We want the strain along [0001] under uniaxial stress at which MgZnO2 (R-3m) has a minimum optical phonon frequency of 111.08 cm⁻¹, to within 0.90 cm⁻¹. To find it we run PBEsol in VASP at several settings. Runs are possible only at -2, -1, 0, +1 and +2 %.

A first calculation at 0 % yields 106.98 cm⁻¹. That is too low, and a single run does not tell us which way to go, so we make a second run at −1 %. It gives 110.59 cm⁻¹. This is close enough to the target of 111.08 cm⁻¹, and the search stops after two runs.